The question is at which biaxial strain in the (001) plane the volume per atom of ZrNi (Cmcm) equals 16.037 Å³, to within 0.010 Å³. It is answered by PET-OMAD-S calculations carried out in UPET. Runs are available only at the following settings: -2.4, -1.6, -0.8 and 0 %.

The first run is made at 0 % and gives 16.143 Å³. As stretching a crystal usually gives it more volume, a value that is too high indicates on which side to continue. The next run uses -1.6 % and yields 15.946 Å³. From a linear estimate the target lies at about -0.86 %. At -0.8 %, the nearest available setting, the value is 16.043 Å³. At -0.8 %, with 16.043 Å³, the condition is fulfilled, and the search ends after three runs.